**Selecting from crystals of four elements by longitudinal speed of sound**

We seek, among 10 crystals of four elements, a crystal with a longitudinal speed of sound of 5.59 km/s. A deviation of 0.10 km/s is accepted. Each candidate is calculated separately with PBEsol, using the unnamed plane-wave code. The table below gives the volume per atom of each candidate, taken from earlier calculations.

| candidate | structure | volume per atom (Å³) |
|---|---|---|
| V2WCN2 | P3m1 | 9.095 |
| TaNbAg2O6 | R-3 | 11.939 |
| Al2In2BiAs3 | Amm2 | 27.494 |
| InHgPSe | R3m | 26.887 |
| CdAu2SnTe4 | I-42m | 32.481 |
| MgCu2SiSe4 | I-42m | 21.564 |
| ScIn2Cu3O6 | C2/m | 13.319 |
| NaIn3Ag2S6 | C2/m | 19.616 |
| Ba2AlOsO6 | Fm-3m | 12.166 |
| ZnAlAsS | R3m | 21.055 |

For crystals of four elements, earlier results indicate that the volume per atom and the longitudinal speed of sound tend to move in opposite directions. This informs which candidate to try. The starting candidate is MgCu2SiSe4. The value obtained is 4.59 km/s. This is too low. The next candidate should have a smaller volume per atom. We take NaIn3Ag2S6, with a volume per atom of 19.616 Å³. It gives 4.37 km/s. The rule of thumb fails for NaIn3Ag2S6. Its result lies further from the target. So the volume per atom is only a partial guide, and the search continues. Since the result falls short of the target, the next candidate has a smaller volume per atom. I took ScIn2Cu3O6 (13.319 Å³) and obtained 5.67 km/s. The search is complete after three runs. This is the crystal sought.